What biaxial strain in the (100) plane gives TaNbAsP (Imm2) the mean nearest-neighbour distance we want?

We want the biaxial strain in the (100) plane at which TaNbAsP (Imm2) has a mean nearest-neighbour distance of 2.5657 Å, to within 0.0005 Å, and we find it with PBE calculations in GPAW. The possible settings are -0.5, 0, +0.5 and +1 %. Runs at other values are not an option.

To begin with, a run at -0.5 % gives 2.5585 Å.

Physics gives a clear hint here, since stretching a crystal usually moves its atoms apart. As the value so far is too low, the next step is +0.5 %, which yields 2.5654 Å. This is close enough to the target of 2.5657 Å, and the search stops.